The aim is to find, among 13 crystals that contain indium, one with a Debye temperature of 240.9 K (tolerance 3.0 K). Each candidate is calculated in turn with PET-OMAD-S in UPET 0.3.1.

Candidates and their mean atomic mass, known beforehand:

| candidate | mean atomic mass (u) |
|---|---|
| Al2In2SbP3 (Amm2) | 62 |
| Al2Ga2InAs5 (R3m) | 68 |
| InBSbAs (R3m) | 81 |
| ZrIn3N4 (Pm-3m) | 61 |
| In2BSb2P (P3m1) | 86 |
| Ga2In5As7 (R3m) | 88 |
| LiIn2BiS2 (I-4m2) | 85 |
| GaInS3 (Cm) | 56 |
| AlGa2InSbAs3 (Pmm2) | 78 |
| InAs (rock salt) | 95 |
| Al2In2SbAs3 (Fmm2) | 79 |
| Ga3InAs4 (P-43m) | 78 |
| In4AsP3 (P-4m2) | 78 |

For crystals that contain indium, earlier results mostly pair a higher mean atomic mass with a lower Debye temperature, and this guides the search.

Starting with ZrIn3N4, the Debye temperature comes out as 478.7 K.

Too high. Next is InAs, with the higher mean atomic mass of 95 u, giving 229.1 K.

Too low. Next is Ga2In5As7, with the lower mean atomic mass of 88 u, giving 243.6 K.

The result is within tolerance, so this is the crystal sought, and the search ends after three runs.